**Finding the strain along [111] under uniaxial stress that gives Ti3Sn (Cu3Au type) a set volume per atom**

Task: find the strain along [111] under uniaxial stress at which the volume per atom of Ti3Sn (Cu3Au type) reaches 18.068 Å³ within 0.009 Å³, using r2SCAN calculations in VASP. The calculations can be run at -0.5, 0, +0.5 and +1 % and at no other setting.

A first run at 0 % yields 17.954 Å³. So far the value is too low, and stretching a crystal usually gives it more volume. This points to +1 %, giving 18.068 Å³. This lies within the tolerance. Done after two runs.